Matching a target mean nearest-neighbour distance within crystals of space group Cm

One at a time, candidates from 13 crystals of space group Cm are calculated with PBE in VASP 6.6.1, until one shows a mean nearest-neighbour distance of 2.58 Å within 0.03 Å. The mean atomic mass of each candidate is already known and is listed below:

```
candidate  mean atomic mass (u)
CaSiGe2S5                    42
Ru3Te5Se                    113
Hf2TaVC2                    102
MgMnS2                       36
Si6Ge5C                      45
Al4In4P7N                    50
Lu2SiGeO7                    51
ZnCdHgTe3                   127
Sc2HfSiO7                    37
AlGa3AsP3                    50
CsKH4SO5                     24
GaB4P5                       27
AlGa2SbP2                    58
```

In earlier results for crystals of space group Cm, mean atomic mass and mean nearest-neighbour distance have mostly risen together, a higher mean atomic mass going with a larger mean nearest-neighbour distance. This helps decide which candidate to try. The search starts with Si6Ge5C, whose mean nearest-neighbour distance comes out as 2.26 Å. That is too low, so a crystal with a higher mean atomic mass comes next: AlGa2SbP2, whose mean atomic mass is 58 u. It gives 2.43 Å. To bring the value up, a crystal with a higher mean atomic mass is chosen: Hf2TaVC2, at 102 u. It gives 2.15 Å. With Hf2TaVC2, the value moved the wrong way despite the rule of thumb, showing that the mean atomic mass alone does not decide the outcome. The search continues from here. Since the value is too low, the search turns to a higher mean atomic mass, choosing ZnCdHgTe3 (127 u). It gives 2.74 Å. Joining the last two results with a straight line points to a mean atomic mass of roughly 120 u. Of those left, Ru3Te5Se, at 113 u, is nearest. It gives 2.60 Å. That matches the target of 2.58 Å, and the search stops with this crystal.